We searched for the biaxial strain in the (10-10) plane that brings the mean nearest-neighbour distance of MoP (WC type) to 2.4612 Å within 0.0020 Å, using r2SCAN in VASP 6.6.1. The possible settings are -2, -1, 0, +1 and +2 %, and no others.

The first run, at 0 %, gives 2.4539 Å. The value so far is too low. Since stretching a crystal usually moves its atoms apart, the next setting is +2 %, which gives 2.4660 Å. A straight line through the last two runs reaches the target near +1.2 %. The nearest available setting, +1 %, gives 2.4599 Å. The result is within tolerance, which ends the search after three runs.